Which of 11 crystals that contain titanium has a net spin moment per atom of 0.67 μB, within 0.01 μB? The net spin moment per atom is calculated with PBEsol in CP2K 2026.2, one candidate at a time.

The mean nearest-neighbour distance of each candidate is known from earlier calculations and is listed in the following table.

```
candidate               mean nearest-neighbour distance (Å)
CaTi2S4 (I4_1/amd)                                   2.4508
HfTiCr2N2 (Pm)                                       2.0079
CaTi2S4 (spinel)                                     2.5078
ZrTiCoSi2 (I-4m2)                                    2.4668
Ti3WO8 (C222)                                        1.9314
Ba4TiTa2FeO12 (I4/mmm)                               2.1360
TiBr2 (fluorite)                                     2.8378
HfTi2TaO8 (C2/m)                                     1.9838
TiAlCu2 (P4/mmm)                                     2.5760
CsTiICl2 (P4/mmm)                                    2.8274
La3TiAl2O9 (Cmmm)                                    2.0466
```

In earlier results for crystals that contain titanium, the mean nearest-neighbour distance and the net spin moment per atom mostly rise together: a larger mean nearest-neighbour distance is accompanied by a larger net spin moment per atom. The choice of candidates follows this trend. For TiAlCu2, the first candidate, a net spin moment per atom of 0.18 μB is calculated. Since the result is too low, a larger mean nearest-neighbour distance is required. The candidate TiBr2 (2.8378 Å) gives 0.67 μB. The crystal looked for is thus identified, its result matching the target of 0.67 μB.